Biaxial strain in the (0001) plane needed for a target density in Zr2Hf2CN3 (R-3m)

Task: find the biaxial strain in the (0001) plane at which the density of Zr2Hf2CN3 (R-3m) reaches 9.937 g/cm³, within 0.030 g/cm³. Calculations with PBE in VASP. Runs are available only at -1.5, 0, +1.5 and +3 %.

At 0 %: 10.134 g/cm³.

The result is too high, and stretching a crystal usually lowers its density. That points to +1.5 %, which was run next and gives 9.941 g/cm³.

This is within the tolerance around the target of 9.937 g/cm³, so the search ends here after two runs.